There are 13 crystals of space group Cmc2_1 to choose from. We want one with a minimum direct gap of 1.626 eV, give or take 0.200 eV. We calculate one candidate at a time with HSE06@PBE in GPAW. The crystal structures were relaxed with PBEsol before these calculations. We already know the mean atomic mass for all candidates. The table shows these values.

| candidate | mean atomic mass (u) |
|---|---|
| Na2SiO3 | 20.34 |
| Li2SiO3 | 14.99 |
| Ag5SbS4 | 78.94 |
| Si2N2O | 20.04 |
| Ba2CdAs2 | 107.38 |
| Li2GeO3 | 22.42 |
| Hf2N2O | 80.20 |
| Rb2S3 | 53.42 |
| Li2PbO3 | 44.85 |
| Zr3N2O3 | 43.71 |
| Ba2Nb2O7 | 52.04 |
| K2SiO3 | 25.71 |
| Sr2YInSe5 | 85.98 |

I used a trend from earlier results for crystals of space group Cmc2_1. In these, a higher mean atomic mass mostly comes with a smaller minimum direct gap.

First we calculate Ba2CdAs2. It gives 1.060 eV. The value is too low, so the next crystal needs a lower mean atomic mass. We try Hf2N2O (80.20 u) and get 4.526 eV. The result is above the target. The next candidate should have a higher mean atomic mass. We choose Sr2YInSe5, at 85.98 u. It gives 2.170 eV. The closest result was Sr2YInSe5's, at 2.170 eV. It is still outside the range where the wanted crystal should be. That range is 85.98 u to 107.38 u for the mean atomic mass, based on the results so far and the search rule. No untried candidate falls inside it, so the search ends here.